### Finding the biaxial strain in the (0001) plane that gives Zr2HfTi2N5 (R-3m) a wanted mean nearest-neighbour distance

For Zr2HfTi2N5 (R-3m), we look for the biaxial strain in the (0001) plane that brings the mean nearest-neighbour distance to 2.2050 Å, within 0.0010 Å. Each setting is calculated with SevenNet-l3i5, using SevenNet. The available settings are -2.4, -1.6, -0.8 and 0 %. Runs at other values are not possible.

At 0 % the result is 2.2127 Å. Current value: too high. Because stretching a crystal usually moves its atoms apart, the search moves toward -1.6 %. Result: 2.1972 Å. A linear estimate through the two latest runs points to about -0.79 %. Taking the nearest setting, -0.8 %, we obtain 2.2050 Å. The result falls within the tolerance. No further runs are needed.